**Selecting among crystals that contain oxygen by longitudinal speed of sound**

Among 8 crystals that contain oxygen, one with a longitudinal speed of sound of 4.18 km/s, to within 0.03 km/s, is sought. Each candidate is calculated in turn with PET-MAD-S 1.6 in UPET.

The table lists the known mean atomic mass of every candidate.

```
candidate   structure  mean atomic mass (u)
Ru3WO8           Pmmm                    51
Na2TiCrO6      P4/mmm                    24
HfSiGePbO8        P-1                    51
K2TaBiO6       P4/mmm                    56
WGeO4            Cmmm                    53
SnO2           rutile                    50
SbO2         fluorite                    51
AlHgW2O8         C2/c                    60
```

For crystals that contain oxygen, earlier results link the mean atomic mass to the longitudinal speed of sound: where the mean atomic mass is higher, the longitudinal speed of sound is mostly lower. The choice of candidates follows this.

For Na2TiCrO6, the first candidate, the longitudinal speed of sound comes out as 9.09 km/s. Too high, so the search moves to a higher mean atomic mass. K2TaBiO6, with 56 u, gives 6.48 km/s. The result exceeds the target. AlHgW2O8, whose mean atomic mass is higher at 60 u, follows and gives 4.18 km/s. This is the crystal that was looked for, and the search ends.